At which pressure does Ni4SiGe3 (Pm) reach a lattice parameter a of 5.2508 Å, within 0.0020 Å? We settle this with PET-OMAD-S calculations done in UPET 0.3.1. Only the settings 0, 1.5, 3 and 6 GPa are available for runs.

At 0 GPa, the starting point, the result is 5.2633 Å.

Our current value was too high. Physics helps here: pressure usually shortens the lattice parameters. That fixes the side of the next setting, 1.5 GPa, and the run there gave 5.2507 Å. That meets the target of 5.2508 Å within the tolerance, which ends the search after two runs.